## Searching crystals of space group Pm-3m for a wanted shear modulus

The task was to find a crystal with a shear modulus of 12.2 GPa, within 3.0 GPa, among 12 crystals of space group Pm-3m. Calculations used PBEsol in VASP 6.6.1, one crystal after another.

We started from earlier results. The table gives the mean nearest-neighbour distance for each candidate.

```
candidate  mean nearest-neighbour distance (Å)
Ta3AlC                                    2.30
K4I3Cl                                    3.44
Ti3NbH8                                   1.90
BaSr3F8                                   2.52
CeIr3B                                    2.29
Y3ScSb4                                   3.03
Sc3GaO                                    2.33
Li3AgCl4                                  2.62
K3NaI4                                    3.44
Ba3SrCl8                                  3.05
ZrTi3C4                                   2.20
La3MgO                                    2.73
```

The choice followed earlier results for crystals of space group Pm-3m. In these, the shear modulus was mostly lower where the mean nearest-neighbour distance was larger.

The search began with Sc3GaO, which gave 74.7 GPa.

This was too high. We picked Y3ScSb4, with a larger mean nearest-neighbour distance of 3.03 Å. The result was 37.7 GPa.

The result was above the target. We chose K4I3Cl, whose mean nearest-neighbour distance was larger at 3.44 Å. It gave 6.7 GPa.

The value fell short, so we moved to a smaller mean nearest-neighbour distance. Ba3SrCl8, at 3.05 Å, gave 13.4 GPa.

That result lay within the tolerance. This was the crystal looked for, found after four runs.